Crystals that contain yttrium with a prescribed mean nearest-neighbour distance

Which of the 11 crystals that contain yttrium has a mean nearest-neighbour distance of 2.851 Å, within 0.020 Å, is found by calculating candidates in turn with MACE-MPA-0 in MACE. The candidates, with their known mean atomic mass:

| candidate | structure | mean atomic mass (u) |
|---|---|---|
| YSc2Al3N6 | Cm | 29 |
| YZnAsO | P4/nmm | 61 |
| Y2ScAlO6 | R3 | 35 |
| YCu5 | P6/mmm | 68 |
| Y3AlO | Pm-3m | 62 |
| YInN2 | I4_1/amd | 58 |
| LaY2ScO6 | R3 | 46 |
| Y2AlInO6 | R3 | 42 |
| YSc3InN5 | I4mm | 41 |
| YGa3N4 | Cmmm | 44 |
| YTaZnRe | F-43m | 130 |

For crystals that contain yttrium, earlier results indicate that the mean nearest-neighbour distance is mostly larger where the mean atomic mass is higher. The choice of candidates follows this trend.

1. For YCu5, the first candidate, the calculated mean nearest-neighbour distance is 2.585 Å.
2. Too low, so a higher mean atomic mass is chosen: YTaZnRe, at 130 u. Result: 2.850 Å.

This crystal meets the target 2.851 Å within the tolerance, so it is the one sought. The search ends after two runs.